# Searching crystals that contain niobium for a target minimum direct gap

Among 9 crystals that contain niobium, we look for a minimum direct gap of 2.51 eV within 0.08 eV, computing each candidate with LDA in SIESTA. Before these calculations, we relax the crystal structures with r2SCAN. We start from the mean atomic mass, which is known for all candidates:

```
candidate           mean atomic mass (u)
NbN (I4_1md)                        53.5
Sr2NbInO6 (P4/mmm)                  47.9
Nb2O5 (Pbam)                        38.0
TaNbO5 (P2/m)                       50.6
NbCu3Se4 (I-42m)                    74.9
RbKNb2O6 (P4/mmm)                   40.6
K2TaNbO6 (Fm-3m)                    44.8
TaNbH2O6 (R-3)                      37.2
TaNbAg2O6 (R-3)                     58.6
```

Among crystals that contain niobium, a higher mean atomic mass has mostly gone together with a smaller minimum direct gap in earlier results, and the search makes use of this.

We start with TaNbO5. The calculation gives 1.62 eV. Too low. Next comes TaNbH2O6, with a lower mean atomic mass of 37.2 u. We obtain 2.57 eV. The value meets the target of 2.51 eV within the tolerance, so this crystal is the one we want.